# Finding the right pressure for a chosen lattice parameter a in W2SeO9 (P4/mmm)

We look for the pressure that gives W2SeO9 (P4/mmm) a lattice parameter a of 3.791 Å, within 0.001 Å. Each run is a PBE calculation in VASP. Runs were possible at a fixed set of settings only. These were 0, 1.5, 3 and 4.5 GPa.

A first calculation at 0 GPa gives 3.810 Å. The search tries 1.5 GPa next and gets 3.800 Å. The reason for this choice is simple. The value was too high, and pressure usually shortens the lattice parameters. Draw a straight line through the last two points. It reaches the target near 2.8 GPa. At 3 GPa, the nearest option, the result is 3.791 Å. The value is within the tolerance. No further runs are needed.